The question was at which biaxial strain in the (0001) plane the minimum direct gap of Mo2Se3S (P-6m2) would come to 1.074 eV, with a tolerance of 0.009 eV. Calculations with PBE in Quantum ESPRESSO were used to answer it. The calculations started from crystal structures that had been relaxed with PBE+D3(BJ). Calculations were possible only at -1.5, -1, -0.5 and 0 %, so the search was restricted to these settings.

The search began with a run at −1 % and a result of 1.018 eV. This came out too low, but one run alone did not show the direction, so a second run followed at 0 %, giving 0.901 eV. A straight line through the last two runs reached the target at about −1.48 %. The nearest available setting was −1.5 %, which gave 1.079 eV. This was within the tolerance, and the search ended there.